Determination of the pressure that yields a target mean nearest-neighbour distance in V (bcc)

We determine the pressure at which the mean nearest-neighbour distance of V (bcc) reaches 2.5535 Å to within 0.0030 Å, using PET-OMAD-S calculations performed with UPET. The available runs are restricted to settings of 0, 3, 6 and 12 GPa.

A first calculation is made at 0 GPa, giving 2.5617 Å. The current value is too high. As pressure usually brings the atoms closer together, the appropriate next setting is 6 GPa, for which the calculation returned 2.5319 Å. A linear estimate from the last two runs gives about 1.7 GPa. The nearest setting that can be used is 3 GPa, yielding 2.5464 Å. The target of 2.5535 Å lies between the results for 0 GPa and 3 GPa, which are neighbouring settings, but neither result falls within the tolerance. The closer of the two is 3 GPa, at 2.5464 Å. Linear interpolation between them reaches the target at approximately 1.6 GPa.

For reference, the complete sequence of runs is given in the following table.

| pressure (GPa) | mean nearest-neighbour distance (Å) |
|---|---|
| 0 | 2.5617 |
| 6 | 2.5319 |
| 3 | 2.5464 |